### Locating a wanted transverse speed of sound among crystals of three elements

Here the question is which of 10 crystals of three elements reaches a transverse speed of sound of 3.431 km/s, within 0.050 km/s. We answer it by calculating one candidate after another with MACE-MPA-0 in MACE.

For each candidate, earlier calculations already provide the volume per atom. The following table summarises these values.

```
candidate,structure,volume per atom (Å³)
WSiGe,Fmm2,14.368
BaHfS3,cubic perovskite,24.916
AlInS3,R-3c,19.691
ScRhSe,half-Heusler,19.032
Ta2NbGe6,C222,16.233
TiNi2O4,spinel,10.714
LaAl7Au3,R-3c,18.779
SrZrO3,cubic perovskite,14.780
AlIn3O6,R3,11.900
Fe2Ni2N,P4/mmm,10.471
```

The choice follows a trend from earlier results for crystals of three elements: those with a larger volume per atom mostly have a lower transverse speed of sound.

We begin with AlInS3 and obtain 2.453 km/s. Too low, so we pick a crystal with a smaller volume per atom. The choice is AlIn3O6, at 11.900 Å³, which gives 3.403 km/s. With this result, the search has found the crystal it looks for.